Finding the thickness of a film with (001) faces that gives BaO2 (I4/mmm) a chosen electron affinity

Using r2SCAN in VASP, we will search for the thickness of a film with (001) faces at which the electron affinity of BaO2 (I4/mmm) comes to 1.837 eV, allowing a deviation of 0.010 eV. For this question, the allowed settings are 6.8, 10.1, 13.5 and 16.9 Å. A run at any other setting is not possible.

Starting at 10.1 Å, the result is 1.760 eV.

Since the result is too low and a single run cannot show the direction, we try 13.5 Å next, which gives 1.809 eV.

The direction was right, yet the step was too small. Going on to 16.9 Å gives 1.833 eV.

This result is close enough to the target of 1.837 eV, and the search stops here after three runs.